The aim here is to identify, among 13 crystals of space group P-43m that contain selenium, a crystal whose band gap equals 1.88 eV within 0.08 eV. Candidates are calculated one after another with LDA in VASP 6.6.1. Earlier calculations provide the volume per atom for every candidate, as given in the following table.

| candidate | volume per atom (Å³) |
|---|---|
| Cd4Te3Se | 31.6 |
| ZnBe3Se4 | 17.8 |
| Hg4Se3S | 27.3 |
| Hg4SeS3 | 25.6 |
| ZnCd3Se4 | 25.8 |
| Zn3BeSe4 | 20.3 |
| Hg4Te3Se | 32.2 |
| Zn4Se3S | 20.9 |
| Zn3HgSe4 | 23.2 |
| Zr3HfSe8 | 22.7 |
| Zn4Te3Se | 25.7 |
| Zn4SeS3 | 19.4 |
| ZnHg3Se4 | 26.4 |

Earlier results for crystals of space group P-43m that contain selenium show that those with a larger volume per atom mostly have a smaller band gap, and this guides the choice of candidates. The search begins with Hg4SeS3, whose band gap is calculated to be 0.00 eV. Being too low, this value points to a crystal with a smaller volume per atom. ZnBe3Se4, with 17.8 Å³, is calculated next and gives 2.49 eV. On a linear estimate, the target should be met at a volume per atom near 19.7 Å³. Zn4SeS3, with a volume per atom of 19.4 Å³, is the nearest of the remaining crystals and gives 1.83 eV. This identifies the crystal sought, and the search concludes after three runs.